Screening point defects in crystals that contain sulfur for a given change in volume per atom

Which of 10 point defects in crystals that contain sulfur has a change in volume per atom of 0.919 %, within 0.200 %? The change in volume per atom is calculated for one candidate at a time, with r2SCAN+SOC in the unnamed plane-wave code.

Earlier calculations give the distance to the site's neighbours of each candidate. The table below lists them.

\begin{tabular}{lrrr}
\hline
candidate & crystal structure & defect & mean distance to neighbours (Å) \\
\hline
NbCu3S4 & P-43m & Ta-doped, cell of 32 atoms & 2.305 \\
CuInS2 & P-4m2 & 10\% Zn & 2.348 \\
CuSbS2 & Pnma & Si-doped, cell of 32 atoms & 2.433 \\
NbS & NiAs type & Te-doped, cell of 36 atoms & 2.806 \\
AuPS4 & I-4 & Hg-doped, cell of 24 atoms & 2.546 \\
Cu2HgGeS4 & Pmn2\_1 & In-doped, cell of 32 atoms & 2.456 \\
CdS & zinc blende & Re-doped, cell of 32 atoms & 2.293 \\
Ag2S3 & Fdd2 & Cu-doped, cell of 30 atoms & 2.231 \\
Ir3S8 & R-3 & Cl-doped, cell of 33 atoms & 2.503 \\
Sn3Te2S & P-3m1 & Bi-doped, cell of 24 atoms & 3.219 \\
\hline
\end{tabular}

For point defects in crystals that contain sulfur, earlier results link a larger distance to the site's neighbours with a larger change in volume per atom in most cases. The choice of the next candidate followed this rule. The first candidate is Cu-doped Ag2S3. Its change in volume per atom is -6.133 %. This is too low. A crystal with a larger distance to the site's neighbours is next. This is Bi-doped Sn3Te2S, with a distance to the site's neighbours of 3.219 Å. It gives 0.804 %. This crystal is therefore the one sought.